Which of 10 crystals that contain phosphorus has a minimum direct gap of 2.279 eV, within 0.080 eV? We calculate the minimum direct gap with LDA in Quantum ESPRESSO 7.5, one candidate at a time. The structures used here come from an earlier relaxation with PBEsol. Each candidate has a known mean atomic mass, as follows:

| candidate | structure | mean atomic mass (u) |
|---|---|---|
| NaLaZn2Cd2P4 | Pm | 64.1 |
| Al3AsP2 | P3m1 | 36.3 |
| B3P2N | Cmc2_1 | 18.1 |
| Rb2Ti2Cu2PN3 | Fmm2 | 46.7 |
| Al2In3P5 | I-4m2 | 55.3 |
| BPO4 | C2 | 17.6 |
| BaP2C | R-3m | 52.8 |
| Mg2PBr | P-6m2 | 39.9 |
| AlGa2P2N | Cm | 40.4 |
| Ga6SbAsP4 | Pm | 61.6 |

Earlier results for crystals that contain phosphorus show that a higher mean atomic mass mostly goes with a smaller minimum direct gap. This guides the choice.

First candidate: Al2In3P5. Result: 1.113 eV.

Since the result is too low, we choose a crystal with a lower mean atomic mass. This is Mg2PBr, at 39.9 u. Its result is 0.625 eV.

This is further from the target, not closer. So mean atomic mass does not explain everything. The search continues after Mg2PBr. Since the result is too low, we choose a crystal with a lower mean atomic mass. This is BPO4, at 17.6 u. Its result is 3.829 eV.

This is too high. So the next crystal should have a higher mean atomic mass. We take Al3AsP2, with mean atomic mass 36.3 u. It gives 2.284 eV.

This is the crystal we wanted. It took four runs.